Exercise: at which biaxial strain in the (001) plane does the minimum optical phonon frequency of TiFe2Sn (Heusler) reach 234.52 cm⁻¹, within 0.50 cm⁻¹? We answer this with r2SCAN calculations in VASP. Consider only -2.4, -1.6, -0.8 and 0 %, since runs at any other setting are not possible here.

The run at 0 % returns 239.56 cm⁻¹. At the outermost setting the value is too high. The remaining candidates all lie on one side, and the next is −0.8 %. This run gives 237.60 cm⁻¹. The line through the two most recent results meets the target at roughly −2.06 %. Rounded to an available setting, this is −2.4 %, giving 230.45 cm⁻¹. From the last two runs, a linear estimate gives −1.49 %. The run at the nearest setting, −1.6 %, yields 234.41 cm⁻¹. The tolerance is satisfied, and the search is complete.